At which biaxial strain in the (001) plane does Si2GeO6 (C2) have an in-plane stress of −0.831 GPa, within 0.100 GPa? The calculations below, done with rigid-ion Morse in LAMMPS, answer this. Runs are possible only at -2, -1, +1 and +2 %.

At −2 %, the first run gives −1.587 GPa.

The value so far is too low. Since more stretching needs more tensile stress, the next run was −1 %, which gave −0.767 GPa. That is within the tolerance of the target, so the search ends here.